# Finding a crystal with a set effective electron mass among crystals that contain germanium

Which of 15 crystals that contain germanium has an effective electron mass of 0.56 mₑ, within 0.02 mₑ? Candidates are calculated one at a time, using PBEsol in GPAW 26.7.0. The minimum direct gap of every candidate is known from earlier calculations. It is listed below.

| candidate | structure | minimum direct gap (eV) |
|---|---|---|
| HfSi2GeO8 | P3m1 | 4.106 |
| GeSnO4 | Pmn2_1 | 0.974 |
| Al4GeSb2Se | I-42m | 0.685 |
| ScTaGe2O6 | Fm-3m | 1.650 |
| ZnAl2GeN4 | Pm | 1.467 |
| SiGeO4 | P321 | 3.657 |
| Si3GeO8 | R-3 | 2.849 |
| Tl6SiGeF14 | Cmmm | 3.388 |
| GeC | R-3m | 1.637 |
| ZnGe2SnO7 | C2 | 2.123 |
| SiGeSn2Se4S4 | C2 | 1.657 |
| MgGeSeS | R3m | 1.072 |
| SiGe3Sn2N8 | Cm | 1.153 |
| Ge3Sn3N8 | C2 | 0.685 |
| TiGe2SnO8 | Cmm2 | 1.897 |

Earlier results for crystals that contain germanium show a trend. Those with a larger minimum direct gap mostly have a larger effective electron mass. This guides the choice.

First up: Ge3Sn3N8, with a calculated effective electron mass of 0.12 mₑ. The result falls short of the target. So the search moves to a larger minimum direct gap, picking Tl6SiGeF14 (3.388 eV). The result is 0.48 mₑ. A straight line through the last two results points to a minimum direct gap of roughly 3.989 eV. Among those left, HfSi2GeO8 is nearest with 4.106 eV. Its result is 0.64 mₑ. Linear estimate for the minimum direct gap: about 3.747 eV. Nearest remaining candidate: SiGeO4, at 3.657 eV. Result: 0.57 mₑ. SiGeO4 meets the target with 0.57 mₑ. The search took four runs.